Among 16 films with (010) faces, which one has an electron affinity equal to 3.6 eV, to within 0.1 eV? We answer this by calculating the electron affinity of candidates in turn, using r2SCAN in VASP 6.6.1. We begin with the band gap of each candidate, known from previous calculations and set out below.

| candidate | crystal structure | film | band gap (eV) |
|---|---|---|---|
| Al3Ga3Sb2As3P(010) | Cm | 6.1 Å | 0.6 |
| YNbO4(010) | Imm2 | 6.6 Å | 4.7 |
| Al5SbAs2P2(010) | Imm2 | 8.1 Å | 0.9 |
| Cd3SeS2(010) | Imm2 | 12.6 Å | 1.7 |
| La3SiI5(010) | P-1 | 8.7 Å | 0.7 |
| Al3InN4(010) | Cm | 8.0 Å | 2.0 |
| NaHO(010) | P2_1/m | 6.8 Å | 3.3 |
| Al4GaSb4As(010) | Cm | 4.3 Å | 1.8 |
| CaAl2O4(010) | P2_1/m | 3.8 Å | 4.3 |
| GaIn2P3(010) | Imm2 | 12.1 Å | 1.5 |
| Na2SeO4(010) | Fddd | 7.8 Å | 4.2 |
| Al2In3As3P2(010) | Cm | 8.3 Å | 1.6 |
| Al2GaAs3(010) | Imm2 | 6.1 Å | 0.6 |
| HfSiO4(010) | Cmmm | 9.8 Å | 1.7 |
| ZnCdHgTe3(010) | Imm2 | 9.0 Å | 1.5 |
| La3LuO6(010) | Cm | 3.8 Å | 3.2 |

We are guided by earlier results for films with (010) faces: within this group, a larger band gap mostly goes with a smaller electron affinity.

We begin with Cd3SeS2(010), and its electron affinity is found to be 4.4 eV.

Since the value is too high, we choose Al3InN4(010), with a larger band gap of 2.0 eV, and obtain 3.6 eV.

The search is complete: Al3InN4(010) gives 3.6 eV, found after two runs.